This section records a search for the biaxial strain in the (001) plane at which the minimum direct gap of BiAsO4 (I4_1/a) equals 2.920 eV to within 0.010 eV. All runs used PBE in VASP. Only the settings -2, -1, 0, +1 and +2 % are open to calculation here.

At 0 %, the first run gives 2.898 eV.

That is too low, and one run does not show which way to go, so I made a second run at -2 %. It gives 3.009 eV.

The target lies between the results at -2 % and 0 %, so I ran -1 %, which lies between them. It gives 2.956 eV.

The search ends here without a match. -1 % and 0 % are neighbours among the available settings, and 2.920 eV lies between their results. Neither result is within the tolerance. Of the two, 0 % comes closest with 2.898 eV. A linear interpolation places the target at about -0.4 %.